For Mg2C (antifluorite), the thickness of a film with (111) faces is varied until the electron affinity reaches 2.150 eV within 0.010 eV, with each run calculated by WC in GPAW. The calculations used crystal structures that had been relaxed beforehand with HSE06. At settings other than 9.4, 12.5, 15.7 and 18.8 Å, no runs could be done.

The search begins at 15.7 Å, and the result there is 2.174 eV. The value is too high. Since a single run does not show the direction, a second run follows at 18.8 Å, giving 2.150 eV. The difference from the target is within the tolerance, and the search was complete after two runs.